Which of 12 cadmium-doped crystals has a change in volume per atom of 0.504 %, to within 0.100 %? We calculate the change in volume per atom with PET-OMat-S+D3(BJ) in UPET, one candidate at a time.

We already have the distance to the site's neighbours for each candidate from previous calculations:

| candidate | crystal structure | defect | mean distance to neighbours (Å) |
|---|---|---|---|
| ZnSn2O3 | P2_1/m | Cd-doped, cell of 24 atoms | 2.30 |
| Mg4ZnO5 | R-3m | Cd-doped, cell of 40 atoms | 2.24 |
| GaIn2AsP2 | Cm | Cd-doped, cell of 36 atoms | 2.56 |
| GaAlN2 | C222 | Cd-doped, −1.5% biaxial strain in the (110) plane, cell of 32 atoms | 2.17 |
| LiHF2 | R-3m | Cd-doped, cell of 64 atoms | 2.24 |
| Ga3InSe2S2 | P3m1 | Cd-doped, cell of 32 atoms | 2.55 |
| MgZnGeSnO6 | R3 | Cd-doped, cell of 40 atoms | 2.28 |
| Ga4Se3S | P3m1 | Cd-doped, cell of 32 atoms | 2.59 |
| Al3InO6 | R3 | Cd-doped, cell of 40 atoms | 2.29 |
| AlInO3 | R3c | Cd-doped, cell of 40 atoms | 2.34 |
| GaAlAs2 | P-4m2 | Cd-doped, cell of 32 atoms | 2.59 |
| InAlN2 | P3m1 | Cd-doped, cell of 36 atoms | 2.28 |

We choose with a rule drawn from earlier results for cadmium-doped crystals: a larger distance to the site's neighbours mostly means a smaller change in volume per atom.

For the first candidate, Cd-doped Ga3InSe2S2, the calculation gives 0.919 %. The value exceeds the target, so we turn to a crystal with a larger distance to the site's neighbours. For Cd-doped Ga4Se3S, at 2.59 Å, the result is 0.499 %. This is the crystal we were looking for, and the search ends here.